Exercise: which of 9 crystals of space group R3 that contain oxygen has an elastic constant C13 of 69.14 GPa, within 3.00 GPa? The elastic constant C13 is calculated with MACE-MPA-0+D3(BJ) in MACE, one candidate at a time. From earlier calculations, each candidate has a known volume per atom. The table gives them.

```
candidate	volume per atom (Å³)
KLiNb2O6	12.665
KLiTaNbO6	12.479
LuAl2GaO6	9.949
LaScAlBiO6	12.230
LaSc2GaO6	12.057
NaLiTa2O6	11.404
LaGaB2O6	11.782
YGaIn2O6	12.502
HfZnCdGeO6	11.184
```

What do earlier results tell us? For crystals of space group R3 that contain oxygen, the elastic constant C13 is mostly lower when the volume per atom is larger. We pick candidates with this in mind.

For NaLiTa2O6, the first candidate, we get 79.96 GPa. This is too high. So we pick a crystal with a larger volume per atom: LaGaB2O6, with 11.782 Å³. It gives 70.77 GPa. This crystal is the one we were looking for.